## Locating the share of Ag replaced by Au that yields a desired shear modulus for Ag (fcc)

The aim is a shear modulus of 32.00 GPa (tolerance 0.70 GPa) for Ag (fcc), to be reached by varying the share of Ag replaced by Au. Calculations use LDA in VASP. Only the settings 0, 25, 50, 75 and 100 % are admissible for the calculations.

We start at 25 % and obtain 38.70 GPa. The value is too high. To learn which way to move, a second run at 0 % is made, giving 38.97 GPa.

That step was in the wrong direction. A run on the opposite side, at 75 %, yields 32.43 GPa. The result is close enough to the target of 32.00 GPa, so no further runs are needed.